Looking for the biaxial strain in the (001) plane that gives SiGe7 (P-4m2) the wanted band gap

At which biaxial strain in the (001) plane does the band gap of SiGe7 (P-4m2) come to 0.433 eV, give or take 0.004 eV? We answer this with GLLB-SC runs in GPAW. All geometries had been relaxed with r2SCAN before this step. The available settings are limited to -2.4, -1.6, -0.8 and 0 %, and the answer must be sought among these.

At 0 % the first run comes out at 0.446 eV.

Since the first run already used an extreme setting and its value was too high, the search can only move one way. −0.8 % is next and gives 0.432 eV. That meets the target: −0.8 % gives 0.432 eV, after two runs.